Which of 9 films with (001) faces has an ionisation energy of 3.39 eV, within 0.20 eV? The ionisation energy is calculated for one candidate at a time with HSE06@PBE in GPAW. The structures used here had first been relaxed with PBEsol. Previous calculations supply the following values of band gap:

| candidate | crystal structure | film | band gap (eV) |
|---|---|---|---|
| SnF2(001) | P4_12_12 | 6.2 Å | 4.00 |
| ZrGeO4(001) | I4_1/a | 10.5 Å | 5.76 |
| NaZnF3(001) | Pnma | 10.8 Å | 6.18 |
| KClO4(001) | Pnma | 7.3 Å | 7.65 |
| NaF(001) | rock salt | 11.6 Å | 7.76 |
| BaSe(001) | rock salt | 6.6 Å | 2.97 |
| NaClO3(001) | P2_1/m | 12.4 Å | 6.76 |
| NaMgAs(001) | P4/nmm | 14.2 Å | 1.69 |
| RuSe2(001) | Pa-3 | 11.9 Å | 1.19 |

For films with (001) faces, previous calculations show a trend: the band gap and the ionisation energy mostly rise together. A larger band gap therefore suggests a higher ionisation energy.

Starting with NaClO3(001), we obtain an ionisation energy of 7.84 eV. Since the value exceeds the target, NaMgAs(001) follows, with a smaller band gap of 1.69 eV. It yields 3.39 eV. That settles the search: this crystal is the one wanted.